A crystal with a set band gap among crystals of two elements

Target: a band gap of 2.308 eV, within 0.200 eV. Candidates: 12 crystals of two elements. Method: G0W0@PBEsol in VASP 6.6.1, one candidate per run. All calculations use structures previously relaxed with PBEsol. The candidates and their known mean atomic masses:

<table>
<tr><th>candidate</th><th>structure</th><th>mean atomic mass (u)</th></tr>
<tr><td>SiGe</td><td>P2_1/m</td><td>50.4</td></tr>
<tr><td>LiF</td><td>rock salt</td><td>13.0</td></tr>
<tr><td>CsI</td><td>rock salt</td><td>129.9</td></tr>
<tr><td>WMo</td><td>CsCl type</td><td>139.9</td></tr>
<tr><td>BaTe3</td><td>P-42_1m</td><td>130.0</td></tr>
<tr><td>ZrO2</td><td>I4_1/amd</td><td>41.1</td></tr>
<tr><td>PbS</td><td>rock salt</td><td>119.6</td></tr>
<tr><td>In2O3</td><td>R-3c</td><td>55.5</td></tr>
<tr><td>ScN</td><td>P6_3/mmc</td><td>29.5</td></tr>
<tr><td>AlAs</td><td>wurtzite</td><td>51.0</td></tr>
<tr><td>PtRu</td><td>P4/mmm</td><td>148.1</td></tr>
<tr><td>TlCl</td><td>rock salt</td><td>119.9</td></tr>
</table>

Within crystals of two elements, earlier results indicate that the band gap is mostly smaller where the mean atomic mass is higher. This guides which candidate comes next.

The search starts with PbS, which gives 0.617 eV.

This is too low, so the next candidate has a lower mean atomic mass: AlAs, at 51.0 u. It gives 2.365 eV.

This crystal is the one sought, and the search ends.